# Biaxial strain in the (0001) plane as a handle on the density of Pt3Se5S (P3m1)

At which biaxial strain in the (0001) plane does the density of Pt3Se5S (P3m1) reach 9.245 g/cm³, to within 0.005 g/cm³? We answer this with rev-vdW-DF2 calculations in VASP. We can run the calculations at 0, +1, +2 and +3 %, and at no other settings.

The search begins with a run at 0 %, which gives 9.267 g/cm³. The current result is too high. We know that stretching a crystal usually lowers its density, so we move to +1 %, and the value there is 9.242 g/cm³.

This meets the target of 9.245 g/cm³ within the tolerance, so no further runs are needed. In total the search took two runs. By interpolation, the setting for exactly 9.245 g/cm³ is about +0.88 %.